Target: a change in volume per atom of -3.0 %, within 0.2 %, among 11 point defects in crystals that contain nitrogen. Each candidate is calculated in turn using PET-OMAD-S in UPET. Earlier calculations give the following distance to the site's neighbours for each candidate.

| candidate | crystal structure | defect | mean distance to neighbours (Å) |
|---|---|---|---|
| NbMoN2 | Pmm2 | 12.5% C | 2.19 |
| TaN | P-62m | Nb-doped, cell of 36 atoms | 2.06 |
| ZrTi2N3 | P-3m1 | 11.1% Nb | 2.23 |
| YSc2Al2N5 | R3m | 6.67% C | 2.28 |
| ScN | rock salt | 12.5% Ti | 2.16 |
| InAlN2 | Cm | P-doped, cell of 32 atoms | 2.32 |
| SiGe4SnN8 | Pm | 12.5% S | 2.32 |
| ScInN2 | R-3m | Ti-doped, cell of 32 atoms | 2.17 |
| TaNbN2 | Pmm2 | C-doped, cell of 32 atoms | 2.22 |
| Ta3VW2N6 | Pmm2 | 16.7% O | 2.25 |
| AlGaAsN | P3m1 | Se-doped, cell of 36 atoms | 2.43 |

The choice is guided by earlier results for point defects in crystals that contain nitrogen: where the distance to the site's neighbours is larger, the change in volume per atom is mostly larger too.

A first calculation, for Ti-doped ScInN2, gives -1.5 %. Too high, so the search moves to a smaller distance to the site's neighbours and takes ScN with 12.5% Ti, with 2.16 Å. The result is -2.9 %. This crystal is the one sought, and the search ends.